**Screening of crystals with the cubic perovskite structure that contain iodine for a target lattice parameter a**

Target: a lattice parameter a of 6.474 Å within 0.020 Å, among 11 crystals with the cubic perovskite structure that contain iodine. Each candidate was calculated individually with PBE using VASP. Known values of the mean atomic mass for the candidates are as follows.

| candidate | mean atomic mass (u) |
|---|---|
| LiPbI3 | 119 |
| RbGeI3 | 108 |
| CsPbI3 | 144 |
| KSnI3 | 108 |
| CsGeI3 | 117 |
| CsSnI3 | 126 |
| CsBaI3 | 130 |
| CsSrI3 | 120 |
| TlPbI3 | 158 |
| CsTlI3 | 144 |
| RbPbI3 | 135 |

The choice of candidates relied on earlier results for crystals with the cubic perovskite structure that contain iodine, in which the lattice parameter a is mostly larger where the mean atomic mass is higher. The calculation for CsBaI3, taken first, yields 6.787 Å. To lower the result, a candidate with a lower mean atomic mass was selected: RbGeI3, with 108 u. It gives 5.984 Å. A straight line through the last two results puts the target at a mean atomic mass of about 121 u. Of the remaining candidates, CsSrI3 (120 u) comes nearest and gives 6.478 Å. This crystal is the one sought, and the search ends after three runs.